This brief records a search among 9 crystals of three elements for an effective hole mass of 0.69 mₑ (tolerance 0.08 mₑ). Each candidate is calculated in turn with Quantum ESPRESSO at the PBEsol level.

Earlier calculations provide the band gap for every candidate, as given in the following table.

| candidate | structure | band gap (eV) |
|---|---|---|
| Rb2Pt3S4 | Fmmm | 1.3 |
| LiSbTe2 | P-3m1 | 0.5 |
| Pb2OF2 | Cmmm | 1.3 |
| AlIn3P4 | Amm2 | 1.0 |
| ZnSiN2 | Pna2_1 | 3.4 |
| MgZn2O3 | R3 | 1.5 |
| Cs2SeCl6 | Fm-3m | 2.6 |
| NbAlO4 | I-4m2 | 1.8 |
| Mg3AsP | Cmme | 0.4 |

For crystals of three elements, previous results indicate that the effective hole mass is mostly larger where the band gap is larger. The choice of candidates is guided accordingly.

Calculation begins with Mg3AsP, which gives 0.47 mₑ. Since the value falls short of the target, the next candidate has a larger band gap. This is LiSbTe2 (0.5 eV), which yields 0.27 mₑ. The value for LiSbTe2 runs counter to the rule of thumb, moving away from the target. Band gap is therefore not the sole guide, and further candidates are considered. Being too low, the last result points to a larger band gap. AlIn3P4, with 1.0 eV, is calculated next and gives 0.19 mₑ. For AlIn3P4, the result departs from the target despite the trend, which indicates that factors other than band gap play a part. The search goes on. Since the value falls short of the target, the next candidate has a larger band gap. This is MgZn2O3 (1.5 eV), which yields 0.71 mₑ. With this result inside the tolerance, the crystal is identified and the search stops.